To find which of 12 crystals that contain chlorine has a band gap of 5.475 eV within 0.200 eV, I calculated the band gap for one candidate at a time with PW91 in GPAW 26.7.0. Before these calculations, the structures had been relaxed with a different method, PBE+D3(BJ).

Here are the candidates with their mean atomic mass, which is known beforehand.

| candidate | mean atomic mass (u) |
|---|---|
| LuTaCl8 (P2) | 63.95 |
| YTaCl8 (P2) | 55.35 |
| TaInCl8 (P2) | 57.94 |
| MgCl2 (CdI2 type) | 31.74 |
| ScTaCl8 (P2) | 50.95 |
| LaTaCl8 (P2) | 60.35 |
| ZrHfCl6 (P312) | 60.30 |
| Mg2Br3Cl (Cm) | 53.96 |
| BiTeCl (P6_3mc) | 124.01 |
| Mg2BrCl3 (Cm) | 39.14 |
| YTeCl (P6_3mc) | 83.99 |
| InTeCl (P6_3mc) | 92.62 |

Earlier results for crystals that contain chlorine show that those with a higher mean atomic mass mostly have a smaller band gap. That is a useful guide when choosing the next candidate.

1. I started with ScTaCl8, which gives 2.019 eV.
2. To bring the value up, the next candidate needs a lower mean atomic mass. That is MgCl2, with 31.74 u, which gives 5.584 eV.

So this crystal is the one, found after two runs.